This memo tracks a search: for Ni3Pd (Fm-3m), what pressure brings the density to 10.40 g/cm³ within 0.03 g/cm³? Each run uses PBEsol in VASP. The settings available for runs are 0, 3, 6 and 12 GPa, and only those.

Our first run is at 0 GPa. It comes out at 10.09 g/cm³. So far the result is too low. We know that pressure raises the density, so that points to 6 GPa as the next setting. It gives 10.38 g/cm³. That is inside the tolerance, so the search stops here after two runs.